Here the pressure is varied until the lattice parameter c of ZrTiS4 (P-4m2) comes to 6.266 Å, allowing 0.010 Å either way. Each run is a PET-OMat-S calculation in UPET 0.3.1. Runs can be set up at 0, 2, 4, 6 and 8 GPa, but not at any setting other than these.

The first calculation is at 0 GPa and yields 6.411 Å.

Here it helps to recall that pressure usually shortens the lattice parameters. The value is currently too high, so the next run uses 2 GPa and gives 6.331 Å.

Fitting a straight line to the last two runs gives roughly 3.6 GPa. Taking the nearest available setting, 4 GPa, the result is 6.266 Å.

This result is close enough to 6.266 Å, and the search ends after three runs.